## Selection among crystals of space group Pmn2_1 that contain sulfur by lattice parameter a

The task is to find, among 8 crystals of space group Pmn2_1 that contain sulfur, one with a lattice parameter a of 3.68 Å ± 0.03 Å. The candidates are calculated one after another with LDA in VASP. The following table gives the known mean atomic mass of every candidate.

| candidate | mean atomic mass (u) |
|---|---|
| TaSO | 76.3 |
| IrPS | 85.1 |
| IrWS | 136.0 |
| IrBiS | 144.4 |
| IrAsS | 99.7 |
| CrCS | 32.0 |
| NbIrS | 105.7 |
| IrSbS | 115.3 |

The choice is guided by a trend seen in earlier results for crystals of space group Pmn2_1 that contain sulfur: where the mean atomic mass is higher, the lattice parameter a is mostly larger.

1. The first candidate is IrSbS. Its lattice parameter a comes out as 3.84 Å.
2. The value is too high. Moving to a lower mean atomic mass, we calculate IrAsS, whose mean atomic mass is 99.7 u, and obtain 3.69 Å.

This matches the target of 3.68 Å within the tolerance. The crystal sought has been found.